Which of 16 crystals that contain barium has a minimum direct gap of 3.1 eV, within 0.2 eV? The minimum direct gap is calculated with HSE06@PBE in GPAW, one candidate at a time. Structural relaxation was carried out in advance with PBE. Known values of the mean atomic mass are given for all candidates in the following table.

| candidate | mean atomic mass (u) |
|---|---|
| BaSr2MgSi2O8 (P-3m1) | 37 |
| Ba7CaZr8O24 (Pm-3m) | 53 |
| BaGeF6 (R-3m) | 40 |
| BaZnSe2 (P3m1) | 90 |
| Ba2SrO3 (P-3m1) | 68 |
| BaZr2SnO6 (P4/mmm) | 53 |
| BaLiF3 (cubic perovskite) | 40 |
| BaSrCaMgSn2O8 (P3m1) | 47 |
| BaHgO2 (R-3m) | 92 |
| BaSn2PbO6 (P4/mmm) | 68 |
| BaC2 (I4/mmm) | 54 |
| BaPbSeS (R3m) | 114 |
| Ba2Bi2O5 (P2_1/c) | 86 |
| BaSr2MgSn2O8 (P-3m1) | 50 |
| Ba2ZnBiAs (Ima2) | 125 |
| BaCl2 (fluorite) | 69 |

The choice is guided by earlier results for crystals that contain barium, in which the minimum direct gap is mostly smaller where the mean atomic mass is higher.

1. For BaZr2SnO6, the first candidate, a minimum direct gap of 4.3 eV is calculated.
2. As the value lies above the target, BaSn2PbO6 is selected, having a higher mean atomic mass of 68 u. It gives 3.1 eV.

This is the crystal that was sought, and the search ends after two runs.